Goal: find which of 16 films with (010) faces that contain arsenic has a minimum direct gap of 0.472 eV, within 0.050 eV. We calculate the minimum direct gap one candidate at a time with PBE in GPAW 26.7.0. Below, the table gives each candidate with its mean nearest-neighbour distance from earlier calculations.

```
candidate        crystal structure    film  mean nearest-neighbour distance (Å)
Ba3Zn2As4(010)                C2/m   4.5 Å                                2.689
Ga5Sb2As3(010)                  Cm   8.4 Å                                2.522
Al2AsP(010)                     Cm  11.9 Å                                2.390
Al4As3F3(010)                   Cm   5.9 Å                                2.074
AlGa3InAs5(010)                 Cm   4.1 Å                                2.457
Ga3InAs4(010)                   Cm  10.4 Å                                2.501
AlGa4As5(010)                   Cm   4.1 Å                                2.434
Ga5SbAs4(010)                   Cm   6.2 Å                                2.507
In3AsP2(010)                  Imm2  19.2 Å                                2.581
Al4InAs2P3(010)                 Cm   4.0 Å                                2.360
ZnAs(010)                     Pbca   7.3 Å                                2.462
In3SbAsP(010)                   Cm   8.9 Å                                2.626
ZnSnAsP(010)                    Cc  12.3 Å                                2.447
Ga2In3As5(010)                  Cm   4.2 Å                                2.520
Al4SbAsP2(010)                  Cm   6.1 Å                                2.414
Al2GaAsP2(010)                Imm2  11.7 Å                                2.385
```

For films with (010) faces that contain arsenic, earlier results link a larger mean nearest-neighbour distance to a smaller minimum direct gap in most cases. That guides which candidate comes next.

Ga5SbAs4(010) goes first, with a minimum direct gap of 0.625 eV. That is too high, so we move to a crystal with a larger mean nearest-neighbour distance: Ga5Sb2As3(010), at 2.522 Å. It gives 1.011 eV. Ga5Sb2As3(010) breaks the expected trend and moves the value away from the target. We note that the mean nearest-neighbour distance is not everything and continue. We need a lower value and turn to In3SbAsP(010), with a larger mean nearest-neighbour distance of 2.626 Å. It returns 0.910 eV. Since the value is too high, we try Ba3Zn2As4(010), which has a larger mean nearest-neighbour distance (2.689 Å). Result: 0.451 eV. That settles it. This crystal is the one sought, found after four runs.